We look for a minimum optical phonon frequency of 94.36 cm⁻¹, within 4.00 cm⁻¹, among 15 crystals of space group Pnnm, calculating one candidate at a time with PBEsol in VASP. We start from the volume per atom values of the candidates, which come from earlier calculations:

| candidate | volume per atom (Å³) |
|---|---|
| FeSb2 | 19.30 |
| PtAs2 | 18.49 |
| CoB4 | 7.06 |
| AlH3 | 9.53 |
| AlGaCu2O4 | 10.44 |
| IrTe2 | 23.85 |
| RuSe2 | 17.97 |
| MgSi2B2 | 13.57 |
| ZnCl2 | 20.30 |
| MgCl2 | 21.27 |
| MgGe2B2 | 14.98 |
| OsS2 | 15.29 |
| OsSe2 | 18.27 |
| CuAuSn2 | 20.49 |
| CoSe2 | 16.44 |

In earlier results for crystals of space group Pnnm, the minimum optical phonon frequency mostly falls as the volume per atom rises, so a larger volume per atom points to a lower minimum optical phonon frequency. This guides our choice. Starting with CoSe2, we get a minimum optical phonon frequency of 120.43 cm⁻¹. The result is above the target, so we move to a larger volume per atom. The crystal FeSb2, at 19.30 Å³, gives 88.99 cm⁻¹. Fitting a straight line to the last two points suggests a volume per atom of about 18.81 Å³. The candidate closest to that is PtAs2 (18.49 Å³): 94.47 cm⁻¹. That matches 94.36 cm⁻¹ closely enough, and we have found our crystal.